This section searches 8 crystals of space group Pmmn for a minimum direct gap of 3.330 eV, with a tolerance of 0.200 eV. We compute the minimum direct gap of one candidate after another with HSE06@PBE in GPAW. The geometries rest on PBE, with which we relax each crystal before the calculations reported here.

The table below gives the known mean atomic mass of each candidate.

```
candidate	mean atomic mass (u)
ZrHfS4	66.3
Pb2SeS	131.4
ZrHfSe4	97.6
ZrHfO4	55.6
Nb2O5	38.0
MgZnO2	30.4
HfGeO4	52.5
CsNa2BO3	34.0
```

The choice of the next candidate follows a trend seen in earlier results for crystals of space group Pmmn: a higher mean atomic mass mostly comes with a smaller minimum direct gap.

We begin with MgZnO2, which gives 3.790 eV. We are above the target and move to Nb2O5, whose mean atomic mass of 38.0 u is higher. This gives 5.062 eV. Against the rule of thumb, the result for Nb2O5 moves away from the target. The mean atomic mass is thus only part of the picture, and we go on. We are above the target and move to ZrHfS4, whose mean atomic mass of 66.3 u is higher. This gives 1.814 eV. Drawing a straight line through the two latest results, we expect the target at a mean atomic mass of roughly 53.1 u. HfGeO4, with 52.5 u, lies nearest among the rest. It yields 3.192 eV. Here the result agrees with the target of 3.330 eV, which identifies this crystal as the one sought.